The aim is to identify, among 12 crystals of three elements, a crystal with a band gap of 1.05 eV within 0.10 eV, calculating the band gap of one candidate after another with LAK in VASP 6.6.1. Before these calculations, each structure was relaxed with PBEsol. Already known for all of them, the mean atomic mass is shown in the following table.

```
candidate,mean atomic mass (u)
Pb7Se3S4 (R-3m),129.68
Zr2Ti3N5 (C2/m),39.61
Sc4GaN5 (R-3m),31.96
Al2SbAs (P-4m2),62.66
ScTaO4 (P2/c),48.32
AlIn4As5 (Cm),86.09
InBi3N4 (Pmmm),99.72
Ag3Au3Sn2 (R3m),143.99
CsRb3Se6 (Cm),86.31
Cd4As2S (P3m1),90.22
Hf5VC4 (P-3m1),99.14
TiSn3O8 (R-3),44.33
```

Earlier results for crystals of three elements show that those with a higher mean atomic mass mostly have a smaller band gap, and this guides the choice of candidates. The crystal InBi3N4 comes first, and its band gap turns out to be 0.00 eV. As the result is too low, the search moves to a lower mean atomic mass and takes Al2SbAs (62.66 u), which comes out at 1.36 eV. Since the result lies above the target, the next candidate should have a higher mean atomic mass. The crystal AlIn4As5, with 86.09 u, gives 1.00 eV. The result lies within the allowed deviation from the target, and this crystal ends the search.